### Finding the biaxial strain in the (001) plane that gives Na2Ti2Sb2O (I4/mmm) a target maximum atomic spin moment

The question here is at which biaxial strain in the (001) plane the maximum atomic spin moment of Na2Ti2Sb2O (I4/mmm) reaches 0.159 μB, within 0.020 μB. We answer it with PBE calculations in CP2K. You can choose from -2.4, -1.2, 0, +1.2 and +2.4 %. Other settings cannot be run.

Our first setting is 0 %, which gives 0.259 μB. That is too high, and one run does not tell us which way to go, so we try +1.2 % next. It gives 0.375 μB.

A linear estimate from the last two runs suggests -1.0 %. The nearest setting on offer is -1.2 %, and it gives 0.173 μB. The result falls within the tolerance, which completes the search.